The effective electron mass of 11 crystals of four elements is calculated one candidate at a time, with PBE in CP2K, until one comes within 0.050 mₑ of 0.694 mₑ. Earlier calculations give the following values of minimum direct gap for the candidates.

```
candidate,structure,minimum direct gap (eV)
HfSi2Ge3N8,Pm,2.30
BaZrPb2O7,Imma,0.57
LaNbPb2O6,C2/m,1.98
TiZnCu2Se4,I-42m,0.52
LaLu2YO6,R32,3.46
YAlGa4N6,Cm,2.06
Sc2Ga3InN6,P3m1,0.90
AuAsP2O7,C2,2.32
AlGaBSb3,C222_1,0.53
Sc3GaIn2N6,Cm,1.65
Sc2HfPbO6,Pmn2_1,3.07
```

For crystals of four elements, a larger minimum direct gap has in earlier results usually been accompanied by a larger effective electron mass. The next candidate was selected accordingly. For the first candidate, YAlGa4N6, the effective electron mass comes out as 0.213 mₑ. Since the result is too low, Sc2HfPbO6 is chosen next for its larger minimum direct gap of 3.07 eV. Its calculated value is 2.941 mₑ. The straight line through the two latest results indicates a minimum direct gap of about 2.24 eV. Among those left, HfSi2Ge3N8, at 2.30 eV, is nearest. It yields 0.339 mₑ. By a straight line through the last two points, the target corresponds to a minimum direct gap of about 2.41 eV. AuAsP2O7, with 2.32 eV, is the closest of the remaining crystals and gives 1.517 mₑ. The search ended without a result. On the evidence of the computed values and the rule that guided the selection, the sought crystal would have a minimum direct gap between 2.30 eV and 2.32 eV, but none of the remaining untried candidates falls within that range. The closest value obtained was that of HfSi2Ge3N8, at 0.339 mₑ.